For CuSn (P6/mmm), we want the biaxial strain in the (0001) plane that gives a density of 7.93 g/cm³ within 0.01 g/cm³. Calculations with r2SCAN+rVV10 in VASP settle this. The set of possible settings is limited to -1.2, 0, +1.2 and +2.4 %.

At 0 %, the first result is 8.01 g/cm³. So far the result is too high, and stretching a crystal usually lowers its density. That points to +1.2 % as the next setting. It gives 7.97 g/cm³. From the last two runs, a linear estimate places the target at about +2.4 %. At +2.4 %, the nearest available setting, we obtain 7.93 g/cm³. The result lies within the tolerance, and the search is done after three runs.